Among 14 crystals of space group Pm-3m, I searched for one whose transverse speed of sound is 3.13 km/s to within 0.10 km/s. Each candidate was calculated separately with PET-OMat-S in UPET.

I start from the mean nearest-neighbour distance of the candidates, which earlier calculations have already determined. The values are listed below.

| candidate | mean nearest-neighbour distance (Å) |
|---|---|
| La3LuS4 | 2.8875 |
| Zr4CN3 | 2.3119 |
| Mn3PdN | 2.1312 |
| Ti8Mn4Be3Os | 2.5790 |
| La3AlC | 2.8146 |
| Mn3GaC | 2.0588 |
| Ca3GeP | 2.9194 |
| ScHfCo2 | 2.6983 |
| TiO | 2.0360 |
| Hf4CN3 | 2.2818 |
| Sc3AlC | 2.4425 |
| Sc3AlGe | 2.7212 |
| La4BiSb3 | 3.2891 |
| Ti4CN3 | 2.1362 |

Earlier results for crystals of space group Pm-3m show that those with a larger mean nearest-neighbour distance mostly have a lower transverse speed of sound. I use this to guide the choice. Starting candidate: TiO, result 5.15 km/s. The result is above the target. Next came ScHfCo2, with a larger mean nearest-neighbour distance of 2.6983 Å, which gave 2.57 km/s. Linear estimate: mean nearest-neighbour distance of about 2.5545 Å. Nearest remaining candidate: Ti8Mn4Be3Os, 2.5790 Å. Result: 3.19 km/s. With this result inside the tolerance, I have found the crystal, after three runs.